Selecting from crystals of four elements by effective electron mass

This section searches 8 crystals of four elements for an effective electron mass of 0.110 mₑ, with a tolerance of 0.020 mₑ. We compute the effective electron mass of one candidate after another with PBEsol in VASP. The following table gives, for every candidate, the band gap known from earlier calculations.

| candidate | band gap (eV) |
|---|---|
| La3Al3N2O6 (Cm) | 2.403 |
| Zr2HfGeO8 (P-4m2) | 1.109 |
| LaScTa2O8 (I-4) | 3.777 |
| LuYBi2O6 (P3m1) | 2.134 |
| Ga2CuAuS4 (I-4) | 0.405 |
| MgCd4HgSe6 (Cm) | 0.493 |
| Mg8TeSeS6 (Pm) | 1.941 |
| MgCdSi2As4 (I-4) | 1.101 |

The choice of candidates draws on earlier results for crystals of four elements: within this group, a larger effective electron mass mostly accompanies a larger band gap.

The search starts with Mg8TeSeS6. Its effective electron mass is 0.233 mₑ. Too high a value calls for a smaller band gap. With 1.109 eV, Zr2HfGeO8 fits, and its calculation yields 0.343 mₑ. The rule of thumb fails for Zr2HfGeO8, whose result lies further from the target. The band gap therefore does not determine everything, and we carry on. Since the result exceeds the target, the next candidate has a smaller band gap. We take MgCdSi2As4 (1.101 eV) and find 0.121 mₑ. This is the crystal the search looks for, and the search ends after three runs.